This search covers 9 crystals that contain aluminium. The goal is a maximum zone-centre phonon frequency without LO shift of 771.61 cm⁻¹, within 10.00 cm⁻¹. Candidates are calculated one at a time with PBEsol in VASP.

For each candidate, the bulk modulus is already known from previous calculations. The table collects them.

| candidate | bulk modulus (GPa) |
|---|---|
| Al2Cu (Cmcm) | 105.99 |
| Al2GaSb2As (P3m1) | 56.26 |
| AlN (wurtzite) | 202.14 |
| SrAlSn (P-6m2) | 43.06 |
| AlGaIn2S6 (P-6m2) | 82.81 |
| ThAl2 (P6/mmm) | 91.72 |
| CrAlFe2 (Heusler) | 235.95 |
| AlGa2InO6 (R3) | 202.74 |
| AlWN2 (P3m1) | 255.09 |

Among crystals that contain aluminium, a higher bulk modulus mostly goes with a higher maximum zone-centre phonon frequency without LO shift. This is known from earlier results. It guides the choice of candidates.

The first candidate is AlN. Its maximum zone-centre phonon frequency without LO shift comes out as 715.28 cm⁻¹. The last result is too low. We therefore try CrAlFe2, whose bulk modulus of 235.95 GPa is higher. This gives 394.15 cm⁻¹. Against the rule of thumb, CrAlFe2 moved the result away from the target. So the bulk modulus does not explain everything. The search continues. We are below the target. Next is AlWN2, with a higher bulk modulus of 255.09 GPa. Its result is 770.64 cm⁻¹. AlWN2 meets the target with 770.64 cm⁻¹. The search took three runs.